## Finding a crystal with a set formation energy among crystals that contain aluminium

Which of 12 crystals that contain aluminium reaches a formation energy of −0.42 eV/atom, within 0.10 eV/atom? We answer this with vdW-DF-C09 in SIESTA 5.4.2, calculating one candidate at a time. Earlier calculations give the mean nearest-neighbour distance of each candidate, listed below.

```
candidate	structure	mean nearest-neighbour distance (Å)
Al3RhRu2	P4/mmm	2.5808
MgAl2SiO6	P-6m2	1.8064
MnAlNi2	Heusler	2.4794
AlIn3As2P2	Cm	2.4992
Al2Ga2In4Sb3As5	Cm	2.5676
AlInSbAs	R3m	2.6279
Al8CoNiRh2Ru4	Cmmm	2.5447
YAl3P4	Cm	2.4218
Al3In3Co2Ag2	Pm	2.5220
Al3B3Sb2N4	Cm	1.7625
Ba2TaAlO6	Fm-3m	2.1471
AlGaIn2O6	P-6m2	1.9777
```

For crystals that contain aluminium, earlier results link a larger mean nearest-neighbour distance to a higher formation energy in most cases, and the choice of the next candidate follows this trend.

1. We start with YAl3P4, whose formation energy comes out as −0.62 eV/atom.
2. Since the value is too low, we move to a larger mean nearest-neighbour distance and calculate MnAlNi2 (2.4794 Å), which yields −0.38 eV/atom.

This crystal meets the target, and the search ends.